# Searching crystals that contain oxygen for the desired Young's modulus

The aim here is to find which of 13 crystals that contain oxygen has a Young's modulus of 91.72 GPa within 8.00 GPa, calculating the Young's modulus with SevenNet-l3i5+D3(BJ) in SevenNet for one candidate at a time.

The table below lists the formation energy of each candidate, as known from earlier calculations.

```
candidate     structure  formation energy (eV/atom)
CdSnO3              R32                       −1.47
MgCd4O5             R3m                       −1.31
Ba2SrNb2O8         R-3m                       −2.86
ScAl2InO6            R3                       −2.82
ZnO            P4_2/mnm                       −1.41
YScAl2O6          P-3m1                       −3.31
BiSbBr2O2          Imma                       −1.28
Cs2ZnCdO3            Pc                       −1.20
HfTiSi2N4O2          P1                       −1.83
Na2La2Si3O10     I4/mmm                       −2.82
Y2HfTiO7           Imma                       −3.51
Zr2SiGeO8         I-4m2                       −2.85
Li2C2SN2O            Pm                       −0.73
```

Since earlier results for crystals that contain oxygen mostly pair a higher formation energy with a lower Young's modulus, candidates were chosen with this in mind. Starting with Zr2SiGeO8, the calculation yields 223.00 GPa. The value is too high, which points to a crystal with a higher formation energy, and ZnO, whose formation energy is −1.41 eV/atom, yields 78.60 GPa. A linear estimate based on the last two results suggests a formation energy of about −1.54 eV/atom. The nearest remaining candidate is CdSnO3, at −1.47 eV/atom, with a result of 119.97 GPa. Taken together, the results so far and the rule guiding the search place the sought crystal at a formation energy between −1.47 eV/atom and −1.41 eV/atom. None of the untried candidates falls in that interval, so the search ends here without a match. The nearest result was that of ZnO, at 78.60 GPa.